### Locating a target density of states near the Fermi level among crystals that contain nitrogen

This search covers 9 crystals that contain nitrogen, and the aim is a density of states near the Fermi level of 0.440 states/eV per atom within 0.006 states/eV per atom. Candidates are calculated one by one with r2SCAN+D3(BJ)-ATM in the unnamed plane-wave code. All calculations start from structures previously relaxed with r2SCAN. Known in advance, the mean atomic mass of the candidates is shown below.

\begin{tabular}{lrr}
\hline
candidate & structure & mean atomic mass (u) \\
\hline
Zr2Nb3N5 & R-3m & 53.12 \\
Ti2Nb3N5 & R-3m & 44.45 \\
Ta2Nb3N5 & R-3m & 71.07 \\
WMo3N4 & P2/m & 65.96 \\
MgSc2N & P6\_3/mmc & 32.06 \\
In5As3N2 & R3m & 82.69 \\
ZrMo3N4 & P-3m1 & 54.39 \\
Hf2CN & R3m & 95.75 \\
Nb3Ru2N5 & R-3m & 55.09 \\
\hline
\end{tabular}

In earlier results for crystals that contain nitrogen, the density of states near the Fermi level is mostly lower where the mean atomic mass is higher. This is used to choose the next candidate.

The search opens with ZrMo3N4, which gives 0.372 states/eV per atom.

Since the result is below the target, the next candidate has a lower mean atomic mass. The choice is Ti2Nb3N5 (44.45 u), which gives 0.434 states/eV per atom.

That value lies close enough to 0.440 states/eV per atom, and this crystal ends the search after two runs.